Here the task is to find which strain along [110] under uniaxial stress gives Be2C (antifluorite) a volume per atom of 6.62 Å³, within 0.01 Å³, and PBEsol calculations in VASP 6.6.1 do the work. We're limited here, because the only settings available for a run are -1.5, 0, +1.5 and +3 %.

First we try +1.5 %. That gives 6.78 Å³.

What we have so far is too high. Physics helps here: stretching a crystal usually gives it more volume. Following that, the next setting is -1.5 %, and it gives 6.62 Å³. This lands close enough to 6.62 Å³, so we are done after two runs.